**Screening films with (100) faces by surface energy**

The target is a surface energy of 1.14 J/m², with a tolerance of 0.10 J/m². There are 11 films with (100) faces to choose from. Each surface energy comes from a PBEsol calculation in VASP. For reference, the table gives the mean nearest-neighbour distance of all candidates. The numbers are from earlier calculations.

\begin{tabular}{lrrr}
\hline
candidate & crystal structure & film & mean nearest-neighbour distance (Å) \\
\hline
NdRh2Si2(100) & I4/mmm & 6.1 Å & 2.50 \\
Ag2PdSn(100) & Pmn2\_1 & 9.4 Å & 2.79 \\
SiC(100) & Pmma & 6.0 Å & 1.74 \\
NaZnSb(100) & P4/nmm & 8.8 Å & 2.81 \\
Fe4Co(100) & C2/m & 11.4 Å & 2.38 \\
AlGa4N5(100) & I-4 & 10.6 Å & 1.88 \\
Zr2N(100) & rutile & 10.7 Å & 2.22 \\
CaSi(100) & Cmcm & 9.0 Å & 2.72 \\
NiSi(100) & Pnma & 12.8 Å & 2.26 \\
BaIn2SiGe(100) & I4mm & 4.6 Å & 2.82 \\
Pb2SeS(100) & P4/nmm & 4.3 Å & 2.76 \\
\hline
\end{tabular}

The choice of candidate relies on earlier results for films with (100) faces. In those results, the surface energy is mostly lower where the mean nearest-neighbour distance is larger.

The first crystal tried is Ag2PdSn(100), with a surface energy of 0.92 J/m².

The result is below the target. The next candidate should have a smaller mean nearest-neighbour distance. That is CaSi(100), at 2.72 Å, which gives 1.11 J/m².

This crystal is the one that was searched for.